Search over strain along the line at right angles to a shortest lattice vector under uniaxial stress for ZrPtSe2S2 (single layer): the minimum direct gap should come to 0.789 eV within 0.004 eV. Calculations: PBE, GPAW 26.7.0. Runs are limited to 0, +0.75, +1.5 and +3 %.

Initial setting 0 % gives 0.873 eV. First run at an extreme setting: the value is too high. All remaining settings lie on one side of it. Next is +1.5 %, with a result of 0.830 eV. The last two points put the target near +2.93 % on a straight line. Run at +3 %, the nearest available, gives 0.791 eV. This is within the tolerance, so the search ends.